Which of 11 crystals with the fluorite structure has a volume per atom of 14.52 Å³, within 0.70 Å³? To find out, I calculated the volume per atom for one candidate at a time. I used MS2 in VASP 6.6.1. For all candidates, the mean atomic mass is already available. The following table lists it.

| candidate | mean atomic mass (u) |
|---|---|
| PtSn2 | 144.17 |
| SnO2 | 50.24 |
| NbH2 | 31.64 |
| LaH2 | 46.98 |
| YH2 | 30.31 |
| ScH2 | 15.66 |
| PrO2 | 57.64 |
| GeSn2 | 103.35 |
| AgSn2 | 115.10 |
| SrCl2 | 52.84 |
| SnF2 | 52.24 |

The choice of candidate follows earlier results. For crystals with the fluorite structure, the mean atomic mass and the volume per atom mostly rise together.

For the first run, I chose SnF2. Its calculated volume per atom is 16.09 Å³.

This result is too high. So the next candidate should have a lower mean atomic mass. I chose LaH2, with a mean atomic mass of 46.98 u. It gives 14.88 Å³.

The result lies within the tolerance. This crystal is the answer, found after two runs.